## Selecting among crystals that contain caesium by band gap

We seek, among 16 crystals that contain caesium, a crystal whose band gap is 6.233 eV, to within 0.200 eV. Candidates are calculated one after another with PBE0@PBE in GPAW. Before these calculations, the structures were relaxed with PBEsol.

The candidates and their known mean atomic masses appear in the table.

```
candidate,structure,mean atomic mass (u)
CsNa3F4,Pm-3m,34.7
Cs2LiBiBr6,Fm-3m,96.1
Cs2CdPbBr3Cl3,R-3m,93.1
Cs2Te,Pnma,131.1
Cs4H4Se3SO16,P1,37.9
Cs3BrCl2,P-3m1,91.6
CsRbSnF6,P3m1,50.1
CsRbPbCl6,F-43m,70.9
CsRbMg2F6,P4/mmm,38.1
Cs2HfI6,Fm-3m,134.0
Cs3I2Br,Cmmm,122.1
Cs3Sb2Cl9,P321,68.7
CsK3F4,Pm-3m,40.8
Cs2LiYCl6,Fm-3m,57.4
Cs2PdPt2S4,C2/m,99.0
Cs3TaO8,I-42m,59.0
```

Among crystals that contain caesium, a higher mean atomic mass has in earlier results mostly gone together with a smaller band gap. The search draws on this tendency.

The search starts with Cs2LiYCl6. The result is 7.312 eV. The value lies above the target. A higher mean atomic mass is called for, and CsRbPbCl6, at 70.9 u, gives 3.160 eV. The straight line through the previous two results points to a mean atomic mass of about 60.9 u. The nearest candidate left is Cs3TaO8, whose mean atomic mass is 59.0 u. The result is 6.352 eV. This value is close enough to the target of 6.233 eV. The search among the crystals ends here.